## Finding the pressure that gives PbSe (rock salt) the wanted density

What we want is the pressure at which PbSe (rock salt) has a density of 8.844 g/cm³, give or take 0.060 g/cm³. To find it, we run PBEsol calculations in Quantum ESPRESSO. Our options for the calculation are 0, 2, 4, 6 and 8 GPa. Any answer has to be one of these.

Our first run is at 0 GPa, and it returns 8.384 g/cm³.

With the value too low, and given that pressure raises the density, the next setting to try is 2 GPa. It gives 8.679 g/cm³.

Drawing a straight line through these two points, the target falls at roughly 3.1 GPa. We go to 4 GPa, the closest setting we can use, and get 8.966 g/cm³.

No available setting works. The target of 8.844 g/cm³ lies between the results for 2 GPa and 4 GPa, two neighbouring settings, yet both miss the tolerance. Of the two, 4 GPa is closest with 8.966 g/cm³. Drawing a line between them, we would hit the target near 3.1 GPa.